Finding the biaxial strain in the (0001) plane at which LaGaO3 (R-3c) reaches a target static permittivity

At which biaxial strain in the (0001) plane does the static permittivity of LaGaO3 (R-3c) reach 34.1, within 0.3? Runs with PBEsol in the unnamed plane-wave code answer this. The choice is limited to 0, +1.2, +2.4 and +3.6 %, since calculations are possible at these settings and at no others.

A first run at +2.4 % yields 37.1. That is too high, and one run does not show which way to go, so a second run follows at +1.2 %. It gives 35.3. By a straight line through the last two runs, the target lies at about +0.4 %. Taking the nearest setting, 0 %, the result is 34.3. Since the result is within the tolerance, the search ends.